The question here is which strain along a shortest lattice vector under uniaxial stress gives SnS2 (single layer) an ionisation energy of 6.768 eV, to within 0.004 eV. Calculations with PBEsol, run in GPAW 26.7.0, are used to answer it. Within this protocol, a run can be made at each of -1.6, -0.8, 0, +0.8 and +1.6 %, and at no setting outside this list.

At +0.8 %, the starting point, the calculation gives 6.757 eV. A second run at -0.8 % is needed, as the value is too low and one point alone cannot show which way to go. It yields 6.696 eV.

Since the step led away from the target, the direction is reversed and +1.6 % is tried. It yields 6.768 eV. The result lies close enough to the target of 6.768 eV, and the search stops after three runs.